For BiSe (rock salt), the goal is a lattice parameter a of 6.0471 Å within 0.0060 Å, and PBEsol calculations in CP2K are used to find the pressure that achieves it. Because the runs could be performed only at 0, 1, 2 and 3 GPa, the search for the wanted value is restricted to these settings.

A first calculation at 0 GPa gives 6.1272 Å.

The value so far was too high. Because pressure usually shortens the lattice parameters, the next run used 2 GPa, which gave 6.0651 Å.

A straight line through the last two runs reaches the target at about 2.6 GPa. The nearest available setting is 3 GPa, which gives 6.0370 Å.

Neither 2 GPa nor 3 GPa meets the target within the tolerance, even though these neighbouring settings give results on either side of 6.0471 Å. The smaller deviation belongs to 3 GPa, which gives 6.0370 Å, while a straight line between the two results reaches the target near 2.6 GPa.

The following table summarizes each of the runs described above, listed in the order they were made.

| pressure (GPa) | a (Å) |
|---|---|
| 0 | 6.1272 |
| 2 | 6.0651 |
| 3 | 6.0370 |